# Al4Bi2O9 (Pbam): reaching a target minimum direct gap by varying the biaxial strain in the (001) plane

At which biaxial strain in the (001) plane does the minimum direct gap of Al4Bi2O9 (Pbam) reach 2.66 eV, within 0.01 eV? We answer this with calculations using PBE+D3(BJ) in SIESTA. Before these calculations, all structures were relaxed with PBEsol. Settings in between cannot be run. The allowed settings are -1, 0, +1 and +2 %.

We begin with 0 %. This gives 2.72 eV.

The result is above the target. We do not yet know the direction. A second run at -1 % gives 2.66 eV.

The tolerance is met. The search took two runs in total.